Selecting one of the crystals of four elements by its formation energy

Which of 10 crystals of four elements has a formation energy of -0.72 eV/atom, within 0.10 eV/atom? Candidates are calculated one at a time with PBEsol in VASP 6.6.1.

The table below gives the volume per atom of each candidate. All values come from earlier calculations.

```
candidate,structure,volume per atom (Å³)
ScTiAl2O6,P-3m1,10.10
Zn3Be2Se4S,I-4m2,19.51
Cs2Pb2H3Br3,Pmm2,33.77
Rb2ScInF6,Fm-3m,19.08
Ca4BiAsO,Cmcm,24.11
TaNbP2O10,P4mm,12.06
CdCu2GeTe4,I-42m,28.01
ZrHfTiS6,P3m1,17.49
TiAl2PbO6,P4/mmm,9.95
Al3GaIn4N8,P3m1,13.03
```

Earlier results for crystals of four elements show that those with a larger volume per atom mostly have a higher formation energy. This guides the choice among the candidates.

Candidate 1 is TiAl2PbO6. Its formation energy is -2.31 eV/atom.

The value lies below the target. The next choice is Zn3Be2Se4S, with a larger volume per atom of 19.51 Å³. It gives -0.73 eV/atom.

The crystal therefore meets the target. No further candidates were examined.